The pressure at which Al3InN4 (P3m1) attains a given electronic permittivity

The pressure is sought at which Al3InN4 (P3m1) has an electronic permittivity of 5.263, within 0.006, using calculations with PBEsol in the unnamed code. Runs could be performed at 0, 2, 4, 6 and 8 GPa and at no other settings.

The search starts at 0 GPa, which gives 5.374. The value from the first run, made at an extreme setting, exceeds the target. With the search thus confined to one side, 4 GPa follows and gives 5.312. By a linear estimate from the last two runs, the target lies at about 7.2 GPa. The nearest setting, 8 GPa, yields 5.261. This is close enough to the target, and three runs suffice.